The question here is what biaxial strain in the (110) plane brings the minimum direct gap of BaCaTi2O6 (Fm-3m) to 1.74 eV, to within 0.02 eV. Calculations with PBEsol in the unnamed plane-wave code answer it. Calculations were possible at 0, +1, +2 and +3 %, and at no other settings.

At 0 % the result is 1.85 eV.

The value from the first run is too high, and that run used the end setting of the range. So the only settings worth trying are on the opposite side. With +1 % the result is 1.77 eV.

Right direction, not far enough yet. Going on to +2 % gives 1.69 eV.

Neither +1 % nor +2 % gets within the tolerance, although the target of 1.74 eV lies between their results and the two settings are neighbours. Closest result: 1.77 eV, from +1 %. By linear interpolation the target corresponds to about +1.4 %.